Goal: a formation energy of −0.33 eV/atom (tolerance 0.08 eV/atom) among 15 crystals that contain bismuth. Method: AM05 in SIESTA, one candidate per run.

The table below lists the mean atomic mass of each candidate, which was already known.

```
candidate	structure	mean atomic mass (u)
Bi2P2Te2S	P2/m	110
BaLaBiCl8	C2	70
InAg9GeBi	P3m1	114
NbSn2BiO6	Amm2	64
Bi4P4TeS5	P2/m	89
BiSb	wurtzite	165
NaScBi2Sb2	Pm	122
InAgBi2	Immm	160
Li2AgBi	F-43m	83
InAg9BiSb	P3m1	118
NbPb2BiO6	Amm2	81
BiSb	zinc blende	165
InAg9AuBi	P3m1	124
In2Ag2Bi	Cm	131
ScTiBi2O6	Amm2	61
```

For crystals that contain bismuth, earlier results show that a higher mean atomic mass mostly goes with a higher formation energy, and I choose the next candidate on that basis. Starting candidate: Bi2P2Te2S, result 0.11 eV/atom. To bring the value down, I picked Bi4P4TeS5, with a lower mean atomic mass (89 u), and got 0.10 eV/atom. The result is above the target. Next came BaLaBiCl8, with a lower mean atomic mass of 70 u, which gave −1.95 eV/atom. Linear estimate: mean atomic mass of about 85 u. Nearest remaining candidate: Li2AgBi, 83 u. Result: −0.35 eV/atom. This is the crystal the search was meant to find, and no further candidates need checking.